The aim is a density of states near the Fermi level of 1.009 states/eV per atom (tolerance 0.004 states/eV per atom) for TaCo3 (R-3m), to be reached by adjusting the pressure. All runs are carried out with FLEUR at the PBEsol level. Only the settings 0, 5, 10 and 15 GPa can be used for runs.

At 0 GPa, a value of 1.064 states/eV per atom is obtained.

At the outermost setting used in the first run, the value came out too high, which leaves only the settings on one side. Of these, 5 GPa is taken next and gives 1.035 states/eV per atom.

A linear estimate from the last two results places the target near 9.5 GPa. The closest setting available is 10 GPa, which yields 1.008 states/eV per atom.

The tolerance is met, and no further runs are needed. In all, three runs were made.

The following table lists every run mentioned in the preceding text, in the sequence in which the runs were made.

```
pressure (GPa)  DOS within 0.4 eV of the Fermi level (states/eV per atom)
0                                                                   1.064
5                                                                   1.035
10                                                                  1.008
```